Which of 10 crystals that contain neodymium has a formation energy of −0.5122 eV/atom, give or take 0.0900 eV/atom? To answer this, we calculate the formation energy of one candidate after another, using PBEsol in VASP 6.6.1.

From earlier calculations we know the mean nearest-neighbour distance of each candidate, and these values are collected in the table that follows.

<table>
<tr><th>candidate</th><th>mean nearest-neighbour distance (Å)</th></tr>
<tr><td>NdCuSn (P6_3mc)</td><td>2.79</td></tr>
<tr><td>LiNdMgHg (F-43m)</td><td>3.12</td></tr>
<tr><td>NdAuSn (P6_3mc)</td><td>2.89</td></tr>
<tr><td>NdAu2Si2 (I4/mmm)</td><td>2.59</td></tr>
<tr><td>LaNdO3 (P3m1)</td><td>2.37</td></tr>
<tr><td>LaNdAg2O4 (I-4m2)</td><td>2.36</td></tr>
<tr><td>NdCu2BiSe2O2 (P4mm)</td><td>2.39</td></tr>
<tr><td>Nd2CuS4 (I4/mmm)</td><td>2.48</td></tr>
<tr><td>Nd2ZnO4 (I4/mmm)</td><td>2.17</td></tr>
<tr><td>NdAgSn (P6_3mc)</td><td>2.91</td></tr>
</table>

Among crystals that contain neodymium, earlier results show that the formation energy is mostly higher when the mean nearest-neighbour distance is larger, which gives us a sensible order in which to test the candidates. The calculation for LiNdMgHg, our first candidate, yields −0.2251 eV/atom. Too high. A crystal with a smaller mean nearest-neighbour distance should bring us closer, so we try NdAgSn with 2.91 Å, which gives −0.6008 eV/atom. This matches the target of −0.5122 eV/atom, so the search stops after two runs.